Which of 9 crystals of space group P-3m1 that contain phosphorus has a minimum direct gap of 1.1 eV, within 0.1 eV, is examined here with r2SCAN in GPAW 26.7.0, the minimum direct gap being calculated for one candidate at a time.

As a starting point, the volume per atom of each candidate, as determined in earlier calculations, is shown below.

<table>
<tr><th>candidate</th><th>volume per atom (Å³)</th></tr>
<tr><td>SrZn2P2</td><td>20.474</td></tr>
<tr><td>Mg3P2</td><td>19.450</td></tr>
<tr><td>CaCd2P2</td><td>22.420</td></tr>
<tr><td>CaPb2P2</td><td>28.042</td></tr>
<tr><td>CaMg2P2</td><td>21.595</td></tr>
<tr><td>CaBe2P2</td><td>16.109</td></tr>
<tr><td>Zr2P2S</td><td>19.711</td></tr>
<tr><td>Ca3P2</td><td>26.624</td></tr>
<tr><td>MgBe2P2</td><td>14.328</td></tr>
</table>

Among crystals of space group P-3m1 that contain phosphorus, a larger volume per atom has been found in earlier results to go mostly with a smaller minimum direct gap, and the selection was guided accordingly. For MgBe2P2, the first crystal calculated, the minimum direct gap comes out as 3.1 eV. The result lies above the target. Accordingly, CaMg2P2, whose volume per atom of 21.595 Å³ is larger, is calculated next and gives 2.8 eV. This result is too high, so a crystal with a larger volume per atom is taken next: Ca3P2, with a volume per atom of 26.624 Å³. It gives 2.5 eV. To lower the result, a crystal with a larger volume per atom is selected: CaPb2P2 (28.042 Å³). Its calculation yields 0.5 eV. After four runs, the search was concluded without a match. A volume per atom between 26.624 Å³ and 28.042 Å³ is indicated for the sought crystal by the guiding rule and the data collected, but no untried candidate lies within that range. The nearest result was that of CaPb2P2, 0.5 eV.